We look for the pressure that brings the maximum zone-centre phonon frequency without LO shift of ZnCdO2 (R3m) to 569 cm⁻¹, within 3 cm⁻¹, calculating each setting with PBEsol in VASP. The settings available for the runs are 0, 2, 4, 6 and 8 GPa, and no others.

First setting: 0 GPa. Result: 540 cm⁻¹. The value from the first run, made at the extreme setting, is too low. With only one direction left, we take 2 GPa next. The result is 554 cm⁻¹.

A straight line through the last two runs reaches the target at about 4.1 GPa. The nearest available setting is 4 GPa, which gives 567 cm⁻¹. This meets the target of 569 cm⁻¹ within the tolerance. The search is complete.